Our goal was a density of 13.34 g/cm³, within 0.02 g/cm³, for Hf4CN3 (Pm-3m). The question was which biaxial strain in the (001) plane gave this, and we found out by calculation with PET-MAD-S 1.6 in UPET. We restricted ourselves to -1, -0.5, 0, +0.5 and +1 %, because no calculations could be carried out at any other setting.

As a starting point we chose 0 %. The result was 13.45 g/cm³.

At this point the value was too high. We knew that stretching a crystal usually lowers its density, so we chose +1 % as the next setting, on the side that this pointed to. It gave 13.23 g/cm³.

A linear estimate from the last two runs put the target near +0.50 %. We used +0.5 %, the closest setting we could take, and obtained 13.34 g/cm³.

Since this was close enough to the target of 13.34 g/cm³, no further runs were needed.

To review the procedure, the table below shows every run in the order in which it was performed.

```
strain (%)	density (g/cm³)
0	13.45
1	13.23
0.5	13.34
```